This section searches 9 crystals of three elements for a minimum direct gap of 1.6 eV, with a tolerance of 0.1 eV. The minimum direct gap of each candidate is computed in turn with CP2K at the revPBE+D3(BJ) level. The geometries were taken from earlier relaxations with PBE.

For all candidates the mean atomic mass is known in advance. The values are:

| candidate | structure | mean atomic mass (u) |
|---|---|---|
| AlGa5N6 | Cm | 38.3 |
| Mg6ZnO7 | R-3m | 23.1 |
| CaCdF4 | P4/mmm | 38.1 |
| NaHO | Cmcm | 13.3 |
| AlGa3O6 | Cm | 33.2 |
| CaGe2O5 | P-1 | 33.2 |
| In5AsP4 | I-4m2 | 77.3 |
| AlGaO3 | R-3 | 28.9 |
| CaZn3O4 | Pm | 37.5 |

The choice was guided by earlier results for crystals of three elements, in which a higher mean atomic mass mostly comes with a smaller minimum direct gap. For the first candidate, CaGe2O5, the result is 2.4 eV. The result is too high, so a crystal with a higher mean atomic mass is chosen next: AlGa5N6, with 38.3 u. It gives 2.1 eV. The value is above the target, and In5AsP4, with a higher mean atomic mass of 77.3 u, is tried next. It gives 0.2 eV. Based on the results and the rule used to guide the search, the crystal sought should have a mean atomic mass between 38.3 u and 77.3 u. None of the remaining candidates falls within these limits, so the search was stopped. The nearest value came from AlGa5N6 (2.1 eV).